Which of 11 crystals of two elements has a minimum direct gap of 1.17 eV, within 0.10 eV, was determined by calculating the minimum direct gap of the candidates one by one with vdW-DF-C09 in SIESTA 5.4.2. The following table gives the known mean atomic mass for each candidate.

```
candidate        mean atomic mass (u)
ZrO2 (I4_1/amd)                 41.07
BN (P-6m2)                      12.41
ZnS (P6_3mc)                    48.72
TiO2 (P2_1/c)                   26.62
WO3 (P4/nmm)                    57.96
Al2Se3 (P-3m1)                  58.18
GeS (R3m)                       52.34
GaS (P6_3/mmc)                  50.89
InP (wurtzite)                  72.90
AlSb (wurtzite)                 74.37
Li2O (Pn-3m)                     9.96
```

Earlier results for crystals of two elements show that those with a higher mean atomic mass mostly have a smaller minimum direct gap. This trend was used to guide the choice of candidates.

A value of 3.03 eV was obtained for the first candidate, Li2O.

This result is too high, so a crystal with a higher mean atomic mass was chosen next: ZnS, whose mean atomic mass is 48.72 u. It gave 2.28 eV.

Since the value exceeded the target, Al2Se3, with a higher mean atomic mass of 58.18 u, was calculated next, yielding 1.16 eV.

Since this result lies within the tolerance, the search was concluded with this crystal.